## Search of crystals that contain aluminium for a given formation energy

Target: formation energy of −1.01 eV/atom, tolerance 0.10 eV/atom, among 14 crystals that contain aluminium. Formation energy is computed per candidate, using SevenNet-l3i5 in SevenNet 0.13.0. Volume per atom of the candidates, from earlier calculations:

| candidate | structure | volume per atom (Å³) |
|---|---|---|
| MgZrAlRu | F-43m | 17.317 |
| YAl2GaN4 | P-42m | 12.874 |
| BaAl2SnO6 | R32 | 11.424 |
| AlRu | CsCl type | 13.571 |
| Ba3Hf3Al2As2 | P-4m2 | 37.699 |
| LaAlSe3 | cubic perovskite | 23.987 |
| Al3GaSe6 | R-3 | 22.181 |
| Lu2AlGaO6 | R3 | 11.389 |
| YAl2BiO6 | I-42m | 10.652 |
| Al3InPN3 | Pm | 13.773 |
| Zn3AlInO6 | R3m | 11.949 |
| V3Al | Pm-3n | 13.894 |
| AlBiO3 | P6_3/mmc | 13.134 |
| AlAu2BSe4 | I-4 | 22.402 |

Among crystals that contain aluminium, earlier results link a larger volume per atom to a higher formation energy in most cases. The search uses this to pick the next candidate.

1. Starting with V3Al, the formation energy comes out as −0.14 eV/atom.
2. This is too high, so a crystal with a smaller volume per atom comes next: YAl2BiO6, whose volume per atom is 10.652 Å³. It gives −2.65 eV/atom.
3. From a linear estimate, the target lies at a volume per atom of about 12.770 Å³. YAl2GaN4 has 12.874 Å³ and yields −1.03 eV/atom.

This crystal meets the target within tolerance. The search stops here.